# Search for the biaxial strain in the (100) plane at which W4Mo (C2/m) reaches a set density

The question is at which biaxial strain in the (100) plane the density of W4Mo (C2/m) reaches 17.13 g/cm³, within 0.03 g/cm³. I answer it with PBEsol calculations in VASP 6.6.1. The set of settings I can compute is fixed to 0, +0.8, +1.6 and +2.4 %, and no other setting can be checked.

I start at 0 %. The result is 17.64 g/cm³.

The result so far is too high. Since stretching a crystal usually lowers its density, I move to +0.8 %, which gives 17.47 g/cm³.

A straight line through the last two runs reaches the target at about +2.40 %. The nearest available setting is +2.4 %, which gives 17.14 g/cm³.

This is close enough to 17.13 g/cm³, so no further run is needed.